Which of 10 crystals that contain bismuth has a minimum optical phonon frequency of 59 cm⁻¹, within 4 cm⁻¹? We calculate the minimum optical phonon frequency with PET-OMat-S in UPET, one candidate after another.

The table below collects the bulk modulus of every candidate from earlier calculations.

| candidate | structure | bulk modulus (GPa) |
|---|---|---|
| NbFeBi | half-Heusler | 164 |
| GaInBi2 | P3m1 | 32 |
| In3Bi2P | P3m1 | 34 |
| NbGaBi | Cc | 87 |
| Ga4BiSbAs2 | Pmm2 | 46 |
| PdBiSb | P-1 | 55 |
| AlGa3BiAs3 | Pm | 51 |
| MnRhBiAs | P3m1 | 73 |
| Al2RuBiO6 | R3 | 164 |
| Mg2CdBi2 | P-3m1 | 38 |

For crystals that contain bismuth, earlier results link a higher bulk modulus to a mostly higher minimum optical phonon frequency, and the search relies on this link.

The search starts at NbFeBi, whose minimum optical phonon frequency is 175 cm⁻¹. The result is too high. A lower bulk modulus points to AlGa3BiAs3, with 51 GPa, and the calculation gives 36 cm⁻¹. A straight line through the last two results puts the target at a bulk modulus of about 70 GPa. Of the remaining candidates, MnRhBiAs comes closest, with 73 GPa, and gives 118 cm⁻¹. Drawing a straight line through the two latest results, we expect the target at a bulk modulus of about 57 GPa. We take PdBiSb, at 55 GPa the closest left, and obtain 52 cm⁻¹. None of the untried candidates has a bulk modulus between 55 GPa and 73 GPa, the range in which the results so far and the search rule place the wanted crystal. The search therefore ends after four runs without finding it. The closest value belongs to PdBiSb, at 52 cm⁻¹.